We screen 13 crystals with the zinc-blende structure for a band gap of 1.6 eV, with a tolerance of 0.1 eV. Each calculation uses PBE in FLEUR and treats a single candidate. Structural relaxation preceded these calculations and used PBEsol. We list the candidates together with their known mean atomic masses.

```
candidate  mean atomic mass (u)
SiGe                      50.36
HfC                       95.25
CdO                       64.20
PbSe                     143.09
GaN                       41.87
BiSb                     165.37
AlSb                      74.37
NbN                       53.46
BN                        12.41
BP                        20.89
GaP                       50.35
TaC                       96.48
BAs                       42.87
```

Earlier results for crystals with the zinc-blende structure show that a higher mean atomic mass mostly goes with a smaller band gap. This trend guides the choice of candidates.

The search begins with BiSb. Its band gap is 0.0 eV.

Since the value is below the target, we try TaC, with a lower mean atomic mass of 96.48 u. This gives 0.0 eV.

This falls short of the target. The next candidate has a lower mean atomic mass. We choose GaN, with 41.87 u, which yields 1.8 eV.

By a linear estimate, the target corresponds to a mean atomic mass of about 47.94 u. GaP, at 50.35 u, is the nearest remaining choice. It yields 1.6 eV.

With this result inside the tolerance, the search identifies this crystal and stops.